The question is which of 17 films with (11-20) faces that contain arsenic has an ionisation energy of 5.003 eV, within 0.040 eV. We calculate the ionisation energy with PBE+D3(BJ) in GPAW, one candidate at a time. The structures weren't relaxed again. They had been relaxed with PBE before. From earlier calculations, we already know the band gap of each candidate:

<table>
<tr><th>candidate</th><th>crystal structure</th><th>film</th><th>band gap (eV)</th></tr>
<tr><td>MgSnAs2(11-20)</td><td>–</td><td>9 Å, As at the surface</td><td>0.6</td></tr>
<tr><td>In3SbAsP(11-20)</td><td>P3m1</td><td>8.9 Å</td><td>0.8</td></tr>
<tr><td>CaCd2As2(11-20)</td><td>P-3m1</td><td>8.9 Å</td><td>0.4</td></tr>
<tr><td>Al2Ga2BiSb2As(11-20)</td><td>–</td><td>9 Å, As at the surface</td><td>0.7</td></tr>
<tr><td>AlGaAsN(11-20)</td><td>P3m1</td><td>3.6 Å</td><td>2.2</td></tr>
<tr><td>AlGaSbAs(11-20)</td><td>P3m1</td><td>10.6 Å</td><td>1.0</td></tr>
<tr><td>In4CdAs4S(11-20)</td><td>R3m</td><td>4.3 Å</td><td>1.5</td></tr>
<tr><td>In3As2P(11-20)</td><td>P3m1</td><td>8.6 Å</td><td>1.0</td></tr>
<tr><td>In2SbAs(11-20)</td><td>R3m</td><td>9.1 Å</td><td>0.7</td></tr>
<tr><td>Al3As2P(11-20)</td><td>P3m1</td><td>8.0 Å</td><td>1.2</td></tr>
<tr><td>Cd2Si2As3P(11-20)</td><td>–</td><td>8 Å, P at the surface</td><td>0.4</td></tr>
<tr><td>Cd2Si2SbAs3(11-20)</td><td>–</td><td>8 Å, Sb at the surface</td><td>0.3</td></tr>
<tr><td>AlGa2SbAs2(11-20)</td><td>P3m1</td><td>4.2 Å</td><td>1.5</td></tr>
<tr><td>AlB2AsP2(11-20)</td><td>P3m1</td><td>8.7 Å</td><td>0.5</td></tr>
<tr><td>Cd2Si2BiAs3(11-20)</td><td>–</td><td>8 Å, Bi at the surface</td><td>0.2</td></tr>
<tr><td>Al3Sb2As(11-20)</td><td>P3m1</td><td>8.6 Å</td><td>0.9</td></tr>
<tr><td>AlGaInAs3(11-20)</td><td>P3m1</td><td>8.3 Å</td><td>1.2</td></tr>
</table>

So for films with (11-20) faces that contain arsenic, the earlier results suggest a rule: when the band gap is larger, the ionisation energy is mostly higher too. We use that to pick candidates.

We start with In2SbAs(11-20), and its ionisation energy comes out at 4.735 eV.

Too low. We go to a larger band gap and take Al3As2P(11-20), whose band gap is 1.2 eV. That gives 5.479 eV.

Fitting a straight line through the last two results gives a band gap near 0.9 eV. We pick Al3Sb2As(11-20), at 0.9 eV, the nearest one left, and get 4.990 eV.

That is within the tolerance, so this crystal is the one we were looking for, found after three runs.